Which of 9 crystals that contain tin had a band gap of 1.5 eV, within 0.2 eV? We calculated one candidate after another with HSE06 in VASP 6.6.1. Before these calculations, the crystal structures were relaxed with PBEsol.

Each candidate's mean atomic mass, known beforehand, is listed here.

```
candidate         structure  mean atomic mass (u)
Sn6TeSe3S4               P1                  86.1
TiSi2SnO8             I-4m2                  29.2
Sc2ZnSnO6             P-6m2                  37.0
BaZr2SnO6              Amm2                  53.4
Ge3Sn2TeSe2S2            Cm                  80.5
BaSn2PbO6            P4/mmm                  67.8
Mg2SiSnN4              Ama2                  31.4
GdAuSn         half-Heusler                 157.6
Cd3SnTeSe3             P3m1                 102.6
```

We relied on a trend seen earlier for crystals that contain tin, where those with a higher mean atomic mass mostly had a smaller band gap. The first candidate was Mg2SiSnN4, with a band gap of 2.1 eV. To bring the value down, we picked BaZr2SnO6, with a higher mean atomic mass of 53.4 u, and obtained 4.3 eV. Contrary to the rule of thumb, BaZr2SnO6 took the result further from the target. The mean atomic mass alone did not decide the outcome, and we continued. Since the result was too high, we chose Cd3SnTeSe3, with a higher mean atomic mass of 102.6 u. It gave 1.4 eV. With this result the crystal was identified, and the search was complete.